# Adjusting strain along [001] under uniaxial stress to reach a given mean nearest-neighbour distance in Co2PdPtSi2 (P-4m2)

Task: find the strain along [001] under uniaxial stress at which the mean nearest-neighbour distance of Co2PdPtSi2 (P-4m2) reaches 2.3459 Å, within 0.0009 Å. Calculations with PBEsol in CP2K answer this. Only the following settings are available for runs: 0, +1.5, +3 and +4.5 %.

At +3 %, the result is 2.3394 Å. The current value is too low, and stretching a crystal usually moves its atoms apart. The search therefore moves to +4.5 %. The result there is 2.3455 Å. This is close enough to 2.3459 Å. The search is complete.